Screening crystals of space group Pmm2 that contain oxygen by band gap

This search covers 8 crystals of space group Pmm2 that contain oxygen. The goal is a band gap of 2.737 eV, within 0.090 eV. Each candidate is calculated in turn with AM05 in VASP. The following values of the mean nearest-neighbour distance were calculated earlier. There is one per candidate.

| candidate | mean nearest-neighbour distance (Å) |
|---|---|
| BaZr2GeO6 | 2.1219 |
| BaZr2PbO6 | 2.1767 |
| Sr2ZrTiO6 | 2.0767 |
| ZrHfSn2O8 | 1.9770 |
| ZrHf2GeO8 | 2.0032 |
| BaSrZr2O6 | 2.2117 |
| BNO2 | 1.4323 |
| ZrGeSn2O8 | 1.9945 |

The choice of candidate relies on earlier results for crystals of space group Pmm2 that contain oxygen. In those results, the band gap is mostly larger where the mean nearest-neighbour distance is larger. First, BaSrZr2O6 is calculated. It gives 3.236 eV. The value is too high. The next crystal, BaZr2GeO6, has a smaller mean nearest-neighbour distance of 2.1219 Å. The result is 3.114 eV. The result is above the target. The next candidate should have a smaller mean nearest-neighbour distance. That is Sr2ZrTiO6, at 2.0767 Å, which gives 2.526 eV. The search stops with no crystal found. To fit, a crystal would need a mean nearest-neighbour distance of at least 2.0767 Å and at most 2.1219 Å. This follows from the results of three runs and from the rule used to pick candidates. No remaining candidate has such a mean nearest-neighbour distance. The nearest value came from Sr2ZrTiO6, which has 2.526 eV.